At which biaxial strain in the (001) plane does the minimum direct gap of Si5SnC6 (Cm) reach 1.868 eV, within 0.005 eV? Calculations with GFN1-xTB in tblite answer this. Values are available at -1.2, 0, +1.2 and +2.4 %. Other settings have no entries.

Run 1 is at 0 %. The result is 1.894 eV. This is above the target, and the direction is not yet known. The next run is at -1.2 % and gives 1.929 eV. By a straight line through the last two points, the target lies at about +0.9 %. Nearest setting: +1.2 %. Result: 1.865 eV. This is within the tolerance. The search ends here.

The runs are listed here in the order they were made.

| strain (%) | minimum direct gap (eV) |
|---|---|
| 0 | 1.894 |
| -1.2 | 1.929 |
| 1.2 | 1.865 |